The biaxial strain in the (0001) plane is varied until the minimum direct gap of Al2O3 (R-3c), calculated with GLLB-SC in GPAW, lies within 0.080 eV of 9.948 eV. All structures had first been relaxed, using PBE. Calculations are available only at -3, -1.5, 0, +1.5 and +3 %.

At 0 %, the first run gives 9.302 eV. This is too low, and one run does not show which way to go, so a second run follows at +3 %. It gives 8.229 eV.

By a straight line through the last two points the target lies at about -1.8 %. The run at -1.5 %, nearest to it, gives 9.662 eV. A linear estimate from the last two runs puts the target near -2.4 %. The closest available setting is -3 %, which gives 9.897 eV. This is within the tolerance, so the search ends after four runs.